For Si5Ge2C3 (I-4m2), we look for the biaxial strain in the (001) plane at which the in-plane stress comes to -1.6 GPa within 0.3 GPa. All runs use PBEsol and are done in Quantum ESPRESSO. Runs can be done at -1.6, -0.8, +0.8 and +1.6 %, but not at any setting in between or beyond.

We start at +0.8 % and get 1.4 GPa. The value we have is too high, and we know that more stretching needs more tensile stress. That points us to -0.8 %. This run gives -1.6 GPa. That is close enough to the target of -1.6 GPa, so the search ends after two runs.